**A target effective electron mass among crystals of three elements**

Which of 12 crystals of three elements has an effective electron mass of 0.247 mₑ, within 0.030 mₑ? To answer this, PBE calculations are run in VASP on one candidate after another.

The following table collects the minimum direct gap of every candidate, taken from earlier calculations.

```
candidate         minimum direct gap (eV)
YTaO4 (P2_1)                         3.40
Hg4PbS5 (Imm2)                       0.84
Sc5AlN6 (P31m)                       0.75
Zn3P2O8 (C2/c)                       3.42
Si10GeSn (Cm)                        0.46
Al4AsP3 (P-43m)                      1.31
Zn4Te3Se (P3m1)                      0.59
InBN2 (Cm)                           0.79
AgSbS2 (C2/c)                        1.49
SiC3O8 (P3m1)                        2.11
SnCO4 (Cc)                           1.86
Ag3BrCl2 (P-6m2)                     0.72
```

Earlier results suggest a useful rule for crystals of three elements: where the minimum direct gap is larger, the effective electron mass is mostly larger as well. The search followed this rule in choosing candidates.

For Zn3P2O8, the first candidate, the effective electron mass is 0.444 mₑ.

This is too high, so a crystal with a smaller minimum direct gap is tried next: YTaO4, whose minimum direct gap is 3.40 eV. It gives 1.579 mₑ.

With YTaO4, the result moved in the direction opposite to the one suggested by the minimum direct gap. The rule of thumb is thus only approximate, and the search proceeds. With the result too high, Zn4Te3Se is chosen next for its smaller minimum direct gap of 0.59 eV. It gives 0.087 mₑ.

A straight line through the last two results puts the target at a minimum direct gap of about 0.89 eV. Of the remaining candidates, Hg4PbS5 comes nearest, with 0.84 eV, and it gives 0.555 mₑ.

A linear estimate from the two most recent results places the target near a minimum direct gap of 0.68 eV. Among the crystals left, Ag3BrCl2, with 0.72 eV, is closest and yields 0.235 mₑ.

This crystal is therefore the one that was sought, found after five runs.